At which share of Ga replaced by In does the transverse speed of sound of GaAs (zinc blende) come to 2.18 km/s, within 0.02 km/s? Calculations with MACE-MPA-0, run in MACE, are used to answer this. No settings other than 0, 25, 50, 75 and 100 % are available for runs.

At 25 %, the first result is 2.22 km/s.

This lies above the target. For a second point, the run at 50 % gives 2.18 km/s.

This result lies within the tolerance, so no further runs are needed. Total: two runs.